Which pressure gives NaLaSn2O6 (Fm-3m) the minimum direct gap I wanted

Here the goal is a minimum direct gap of 1.92 eV for NaLaSn2O6 (Fm-3m), to within 0.04 eV, by adjusting the pressure. I did the calculations with PBE in FLEUR. I took the crystal structures from an earlier relaxation with r2SCAN and did not relax them again. Runs are only possible at 0, 2.5, 5, 7.5 and 10 GPa, so I'll stick to those.

At 7.5 GPa the first calculation gives 2.29 eV. That is too high, and one run doesn't tell me which way to go, so I made a second run at 10 GPa. It gives 2.46 eV.

Fitting a straight line to the last two points puts the target near 2.1 GPa, so I ran the closest available setting, 2.5 GPa, and got 1.94 eV. Since this is within the tolerance, I ended the search here.